I want the pressure at which ZnGa4CdO8 (F-43m) has a minimum direct gap of 2.406 eV, to within 0.010 eV. To find it, I run PBE calculations in SIESTA 5.4.2. I took the crystal structures from earlier relaxations with PBEsol. The settings available to me are 0, 2.5, 5, 7.5 and 10 GPa, and nothing in between.

Starting at 0 GPa, I get 2.118 eV.

Starting from the extreme setting gave a value that is too low, so I move inward to 2.5 GPa. The result is 2.197 eV.

The straight line through the last two runs crosses the target at about 9.1 GPa. I therefore calculate at 10 GPa, the nearest setting, which yields 2.412 eV.

This satisfies the tolerance, so no further run is needed.